This section describes a search among 10 crystals that contain gallium for one whose band gap equals 0.480 eV, within 0.060 eV. Each candidate is calculated individually with PW91 in VASP. The geometries were taken from an earlier relaxation carried out with PBEsol.

The table below gives the known mean atomic mass of every candidate.

| candidate | structure | mean atomic mass (u) |
|---|---|---|
| GaAlP2 | R3m | 39.66 |
| GaCu2Bi | P-6m2 | 101.45 |
| GaCuF4 | Cmmm | 34.88 |
| GaN | zinc blende | 41.87 |
| AlGaIn6N8 | Cm | 56.11 |
| Ga2Cu | antifluorite | 67.66 |
| Sc3GaN4 | Pmmm | 32.58 |
| GaIn3N4 | C2/m | 58.78 |
| AlGaIn4N6 | P3m1 | 53.34 |
| SrAlGa | P-6m2 | 61.44 |

Among crystals that contain gallium, a higher mean atomic mass has mostly been found together with a smaller band gap in earlier results, and the search is directed accordingly.

1. The first candidate is GaAlP2, whose band gap comes out as 1.590 eV.
2. The target has been exceeded, which calls for a higher mean atomic mass. The next candidate is SrAlGa, with 61.44 u, and the result is 0.000 eV.
3. A straight line through the last two results places the target at a mean atomic mass of about 54.86 u. Of the remaining candidates, AlGaIn6N8 comes closest, at 56.11 u, and gives 0.526 eV.

The calculation for AlGaIn6N8 yields 0.526 eV, which is within the tolerance. This concludes the search after three runs.